This search looks for a Young's modulus of 72.5 GPa, within 10.0 GPa, among 11 crystals of three elements. Each candidate is calculated in turn, using PET-OMat-S in UPET 0.3.1.

The following table gives the known volume per atom of the candidates. All values are from earlier calculations.

```
candidate           volume per atom (Å³)
FeCoNi (Pmc2_1)                    11.06
In2NiAg (C2/m)                     20.42
TiWAs2 (Imm2)                      16.64
HfAlB4 (Pmmm)                       9.29
MnZnW (Ama2)                       13.39
Co5CuSn2 (Pmm2)                    13.16
Pd3PtGe4 (Pm)                      16.71
Ga3Co2Ir (P4/mmm)                  12.78
VMoAs2 (P3m1)                      15.82
LiIn3Pt2 (R3m)                     21.85
Zr2HfN3 (P6_3/mmc)                 12.01
```

In earlier results for crystals of three elements, the volume per atom and the Young's modulus mostly move in opposite directions. A larger volume per atom points to a lower Young's modulus. This guides the search.

1. The first candidate is Pd3PtGe4. Its Young's modulus comes out as 122.7 GPa.
2. Too high. We pick a candidate with a larger volume per atom, In2NiAg (20.42 Å³). The result is 72.6 GPa.

This crystal is the match. The search took two runs.